Which pressure brings the mean nearest-neighbour distance of TiNbMo4 (P2/m) to 2.693 Å, within 0.001 Å? PBE calculations in VASP 6.6.1 are made at several settings to find out. The available settings are limited to 0, 1.5, 3 and 6 GPa.

Starting at 0 GPa gives a value of 2.716 Å. So far the value was too high. The next setting, 1.5 GPa, lies on the side indicated by the fact that pressure usually brings the atoms closer together. Its result was 2.710 Å.

By a straight line through the two latest values, the target lies at about 5.7 GPa. At 6 GPa, the nearest setting, the result is 2.693 Å. This lies within the tolerance of the target, so the search ends.